Which of 14 crystals that contain lutetium has a density of 7.70 g/cm³ within 0.10 g/cm³? To answer this, candidates were calculated one after another using PBE as implemented in the unnamed plane-wave code. Known values of mean atomic mass for the candidates are collected in the table below.

```
candidate   structure  mean atomic mass (u)
Lu3Sc5Te        P-62m                 97.48
ErLu          WC type                171.12
LuScAu2Sn2      P-4m2                141.88
Lu5Sc3Te        P-62m                126.37
Lu2SeS         P4/mmm                115.24
Lu4Ti3O12         R-3                 54.50
LuAuSeS        I4_1md                120.74
Lu2Ga8Co       P4/mmm                 87.88
LuRh3B2        P6/mmm                 84.22
LuScAlBiO6         R3                 55.19
RbLuAg8Sb4       C2/m                115.03
RbLuTi2O6        Amm2                 45.22
LuRu2Si2       I4/mmm                 86.66
La2LuYO6           Pm                 63.77
```

For crystals that contain lutetium, earlier calculations indicate that the density is mostly higher where the mean atomic mass is higher. This relation informed the order in which candidates were examined.

For ErLu, taken first, the result is 9.14 g/cm³. The value lies above the target. The next candidate, Lu5Sc3Te, has a lower mean atomic mass of 126.37 u and yields 7.72 g/cm³. This crystal is therefore the one sought, and the search ends here.